To pin down the pressure at which W4Te3S5 (Pm) had a band gap of 0.33 eV, within 0.01 eV, a series of LDA runs was made in GPAW 26.7.0. The calculations started from structures that had already been relaxed with PBE+D3(BJ). Only a fixed set of settings was available for the simulations: 0, 1, 2, 3 and 4 GPa.

The initial run was made at 0 GPa and gave 0.23 eV.

The first run had used the setting at one end of the range, and its value came out too low. That left only settings on one side, so the next run used 2 GPa, which gave 0.29 eV.

Fitting a straight line to the last two runs gave an estimate of about 3.3 GPa. The closest available setting was 3 GPa, and it yielded 0.31 eV.

A linear estimate from the last two runs put the target near 4.0 GPa, so the run was made at 4 GPa, the closest setting available. It gave 0.33 eV.

That settled it. The result lay within the tolerance, and four runs had been enough.

The following table gathers the runs described so far, from first to last.

| pressure (GPa) | band gap (eV) |
|---|---|
| 0 | 0.23 |
| 2 | 0.29 |
| 3 | 0.31 |
| 4 | 0.33 |